For LaAlO3 (cubic perovskite), the biaxial strain in the (111) plane is to be found at which the minimum direct gap equals 4.61 eV within 0.02 eV. Runs are made with HSE06 in VASP. Prior to these calculations, all structures were relaxed using PBE. Runs are limited to the following settings: 0, +1.5, +3 and +4.5 %.

The search is begun at 0 %, where 5.02 eV is found.

At the outermost setting used in the first run, the value came out too high, which leaves only the settings on one side. Of these, +1.5 % is taken next and gives 4.87 eV.

A linear estimate from the last two results places the target near +4.1 %. The closest setting available is +4.5 %, which yields 4.61 eV.

The target of 4.61 eV is thus reached within the tolerance, and the search ends here.